# Searching crystals of space group P-3m1 for a target elastic constant C11

The aim was to find, among 15 crystals of space group P-3m1, a crystal whose elastic constant C11 equals 212.5 GPa to within 20.0 GPa. Each candidate was calculated in turn using PET-OMAD-S in UPET.

The formation energy of each candidate, as obtained in earlier calculations, appears in the table below.

| candidate | formation energy (eV/atom) |
|---|---|
| Zn2PbSe2S | -0.4480 |
| Al2CuPd | -0.3112 |
| CdPb2Te3 | -0.3347 |
| ZnPtSn2 | -0.3601 |
| AlGa2Bi3 | 0.1328 |
| Al2CuAg | 0.0138 |
| Hf2MoN3 | -1.3886 |
| Hf2TiC3 | -0.9490 |
| W5Mo4 | -0.0046 |
| Ti2MoN3 | -1.4052 |
| Cd5PbSe6 | -0.4780 |
| Pd3Si2 | -0.5440 |
| Zr2MoN3 | -1.4054 |
| NbBiTe2 | -0.1938 |
| MgCu2N2 | 0.1395 |

Among crystals of space group P-3m1, earlier results show that a higher formation energy generally goes with a lower elastic constant C11. This trend guided the choice of candidates.

The search started with Al2CuPd, yielding 83.0 GPa. To raise the value, a candidate with a lower formation energy was selected. Hf2TiC3, with -0.9490 eV/atom, gave 449.1 GPa. A linear estimate based on the two latest results puts the target near a formation energy of -0.5368 eV/atom. The nearest remaining candidate is Pd3Si2, with -0.5440 eV/atom, which yielded 212.2 GPa. This crystal thus satisfies the target of 212.5 GPa and concludes the search.